Screening crystals that contain iron for a target quasiparticle mass enhancement

Goal: a quasiparticle mass enhancement of 1.219, within 0.100, among 14 crystals that contain iron. One candidate per run, calculated with PBEsol+DMFT in w2dynamics 1.1.5 on the bands of Quantum ESPRESSO 7.5. All calculations use structures relaxed earlier with r2SCAN. The calculations assume a paramagnet at 600 K.

From earlier calculations, the candidates have the following values of maximum instantaneous d-shell moment:

\begin{tabular}{lr}
\hline
candidate & max. instantaneous moment of a d shell (μB) \\
\hline
V2Zn5Fe (P-4m2) & 2.367 \\
FeSn (P6/mmm) & 2.203 \\
FeSi2 (fluorite) & 1.602 \\
Fe2Sn3Pb (Fmm2) & 2.290 \\
Fe3As (Pm-3n) & 2.367 \\
Al4FeOs (Pmc2\_1) & 1.734 \\
AlFe5Si4 (P4/mmm) & 1.558 \\
Al8FeRuOs2 (Pm) & 1.777 \\
YFeCo (Imma) & 2.325 \\
Ba2FeBiO6 (Fm-3m) & 3.533 \\
Fe7Co (Fm-3m) & 2.342 \\
AlFe6SnC2 (P4/mmm) & 1.927 \\
LaFeCo (Imma) & 2.439 \\
Ti2FeCoSb2 (R3m) & 1.857 \\
\hline
\end{tabular}

Among crystals that contain iron, earlier results show that a larger maximum instantaneous d-shell moment mostly goes with a larger quasiparticle mass enhancement. This guides the choice of candidates. The search starts with Al8FeRuOs2, whose quasiparticle mass enhancement comes out as 1.466. This is too high, so the next candidate has a smaller maximum instantaneous d-shell moment: FeSi2, with 1.602 μB. It gives 1.333. The result lies above the target, so the search moves to a smaller maximum instantaneous d-shell moment. AlFe5Si4, at 1.558 μB, gives 1.259. The crystal therefore meets the target 1.219, which completes the search.